At which biaxial strain in the (0001) plane does the density of ScInCu2O4 (P-3m1) come to 5.216 g/cm³? We accept results within 0.010 g/cm³. The calculations use PBE in CP2K 2026.2. The runs are limited to -1, 0, +1 and +2 %.

The first result, at 0 %, is 5.287 g/cm³.

The result was too high, so the setting had to change. From physics, stretching a crystal usually lowers its density. This points to +1 %, which gave 5.213 g/cm³. This result is within the tolerance. The search took two runs in total.